For Li2HCl (R-3m), we search for the thickness of a film with (11-20) faces that gives a minimum direct gap of 4.826 eV within 0.020 eV. The runs use HSE06@PBE in GPAW. Structural relaxation was done separately, with r2SCAN. Calculations are available only at 5, 8.3, 11.6 and 15 Å.

We start at 8.3 Å. This gives 4.580 eV.

The value lies below the target. A second run, at 15 Å, gives 4.836 eV and shows the direction.

At 15 Å, the result is 4.836 eV. This is within the tolerance. The search needed two runs.